# Search for the biaxial strain in the (100) plane that gives FeOsBi2I2 (P2/m) the wanted density

Calculations with PBEsol (VASP 6.6.1) were used to establish which biaxial strain in the (100) plane brings the density of FeOsBi2I2 (P2/m) to 10.492 g/cm³, with a tolerance of 0.030 g/cm³. At -1.5, 0, +1.5 and +3 %, and at no other setting, runs could be performed.

The first run, at −1.5 %, gives 10.867 g/cm³. Because stretching a crystal usually lowers its density, a result that is too high points to 0 % as the next setting. That run gives 10.686 g/cm³. Next, +1.5 % is chosen as the available setting nearest to +1.6 %, where a straight line through the last two results meets the target. It gives 10.504 g/cm³. Since this is within the tolerance, no further runs are needed, and the search is complete after three runs.